### Target strain normal to the plane for Sn (diamond) and the biaxial strain in the (001) plane that yields it

Search for Sn (diamond): at what biaxial strain in the (001) plane is the strain normal to the plane equal to -2.17 %, within 0.40 %? Each run is a GFN1-xTB calculation in tblite. Runs are available only at -3, -1.5, +1.5 and +3 %.

Starting at +3 % gives -4.08 %.

The value so far is too low. Since a crystal that is stretched in a plane usually gets thinner across it, the next setting is -1.5 %. It gives 2.01 %.

By a straight line through the last two results, the target lies near +1.6 %. So the next run is at +1.5 %. It gives -2.02 %.

This is within the tolerance. The search ends.

Each run from the text above is listed here in the order it was done.

```
strain (%)	normal strain (%)
3	-4.08
-1.5	2.01
1.5	-2.02
```